## Finding the right pressure for a target lattice parameter a in HfN (rock salt)

My question here is simple: what pressure brings the lattice parameter a of HfN (rock salt) to 4.498 Å, give or take 0.001 Å? To find out, I ran PBEsol calculations in SIESTA 5.4.2. The settings available to me were limited to 0, 1.5, 3 and 4.5 GPa.

My first run, at 0 GPa, gives 4.506 Å.

So far the value was too high. It is well established that pressure usually shortens the lattice parameters, so the next setting to try was 1.5 GPa, and it gave 4.498 Å. That result lies within the tolerance, so two runs were all it took.